Among 13 crystals that contain selenium, we searched for one with a band gap of 2.245 eV to within 0.080 eV. Each candidate was calculated in turn with HLE17 as implemented in VASP 6.6.1. Before these calculations, the structures were relaxed with HSE06, which is a different method. For all candidates, the mean atomic mass is known in advance, as listed below.

```
candidate,structure,mean atomic mass (u)
Mg2Zn3Se4S,R3m,59.27
SrCuSeF,P4/nmm,62.28
Al2Au2SeS3,C2,77.88
Pt4Se3S,P-1,131.16
Pt2SeS,P4_2,125.30
Bi2SeO2,I4/mmm,105.79
Zn3Hg2Se4S,R3m,94.53
GaCdSbSe,R3m,95.72
AlCdSbSe,R3m,85.03
SrAgBiSe3,P2_1/m,106.90
AlGaAu2Se4,I-4,100.82
AlGaCu2Se4,I-4,67.46
PbSe,rock salt,143.09
```

Among crystals that contain selenium, a higher mean atomic mass mostly goes with a smaller band gap, according to earlier results. We use this to guide the search.

We started with AlGaAu2Se4, which gave 0.528 eV. Since the value was below the target, we chose a crystal with a lower mean atomic mass. The choice was Mg2Zn3Se4S, at 59.27 u, which gave 2.615 eV. The last two results define a straight line that reaches the target at a mean atomic mass of about 66.64 u. The nearest remaining candidate, AlGaCu2Se4 with 67.46 u, gave 1.335 eV. Drawing a straight line through the last two results gives a mean atomic mass of about 61.64 u for the target. We chose SrCuSeF, at 62.28 u, and obtained 2.242 eV. It is therefore the crystal that was looked for. The search required four runs.